On the biaxial strain in the (001) plane needed for a given volume per atom in SrTiO3 (I4/mcm)

The question here is the biaxial strain in the (001) plane at which SrTiO3 (I4/mcm) attains a volume per atom of 12.337 Å³, within 0.020 Å³, and it is answered by calculations with PET-OMat-S in UPET 0.3.1. Runs could be performed at -1.5, -0.75, 0, +0.75 and +1.5 % and at no other settings.

Starting at −1.5 %, the value obtained is 12.003 Å³. Here the value was too low, and stretching a crystal usually gives it more volume. The next setting chosen on that basis was −0.75 %, giving 12.117 Å³. A straight line through the last two runs reaches the target at about +0.70 %. The nearest available setting is +0.75 %, which gives 12.350 Å³. The result falls within the tolerance, which concluded the search.